## Search for a target longitudinal speed of sound among crystals that contain tantalum

Out of 13 crystals that contain tantalum, I wanted one whose longitudinal speed of sound came to 5.42 km/s within 0.10 km/s. I ran r2SCAN calculations in the unnamed code, one candidate after another.

The mean nearest-neighbour distance of each candidate was already known from earlier calculations:

| candidate | mean nearest-neighbour distance (Å) |
|---|---|
| Hf2TaC2N (P-3m1) | 2.258 |
| TaPd (R-3m) | 2.846 |
| TaCo5 (C2/m) | 2.448 |
| Ta2VN3 (P-6m2) | 2.161 |
| Cs2TaNbO6 (P4/mmm) | 2.226 |
| ZrTaGe2 (R-3m) | 2.650 |
| TiTaRu2 (P4/mmm) | 2.679 |
| TaVB4 (Pmma) | 1.941 |
| TaWMoAs3 (P3m1) | 2.563 |
| Zr2TaC2N (P-3m1) | 2.280 |
| Ta2VN3 (P-6) | 2.049 |
| TaNbMo (P3m1) | 2.765 |
| TaN (I4_1md) | 2.215 |

In earlier results for crystals that contain tantalum, the longitudinal speed of sound was mostly lower when the mean nearest-neighbour distance was larger, which I used to pick the next candidate.

I started with TaPd, which gave 4.47 km/s. The result was below the target, so the next candidate needed a smaller mean nearest-neighbour distance. I chose ZrTaGe2 (2.650 Å), which gave 5.00 km/s. A linear estimate from the previous two results put the target at a mean nearest-neighbour distance near 2.495 Å. Next was TaCo5, whose mean nearest-neighbour distance of 2.448 Å was the closest left, and it came out at 5.35 km/s. That was within the tolerance of the target, so this crystal was the one I was looking for.